The goal is a density of states near the Fermi level of 0.35 states/eV per atom, with a tolerance of 0.02 states/eV per atom, among 13 crystals that contain lanthanum. We work through them one by one with LDA calculations in Quantum ESPRESSO. One thing to keep in mind: the structures were relaxed beforehand with a different method, PBE. We start with the mean atomic mass, which is known for all of them.

```
candidate                  mean atomic mass (u)
LiLaAg (P-6m2)                             84.6
LaC2 (I4/mmm)                              54.3
LaZnAg (P-6m2)                            104.1
LaAgAu (P-6m2)                            147.9
LaMnO3 (cubic perovskite)                  48.4
LaCuAg (P-6m2)                            103.4
LaNiAg (P-6m2)                            101.8
LaNi2 (cubic Laves)                        85.4
LaZnSbS (P4/nmm)                           89.5
LaFeO3 (cubic perovskite)                  48.6
LaRu2P2 (I4/mmm)                           80.6
LaAl2Ge2 (P-3m1)                           67.6
LaTiO3 (cubic perovskite)                  47.0
```

So for crystals that contain lanthanum, the earlier results suggest a rule: when the mean atomic mass is higher, the density of states near the Fermi level is mostly higher too. We use that to pick candidates.

The first candidate is LaCuAg, which gives 0.71 states/eV per atom. Since that's too high, we look for a lower mean atomic mass. For LaC2 the mean atomic mass is 54.3 u, and the result is 0.34 states/eV per atom. That meets the target of 0.35 states/eV per atom within the tolerance, so this crystal is the answer. The search took two runs.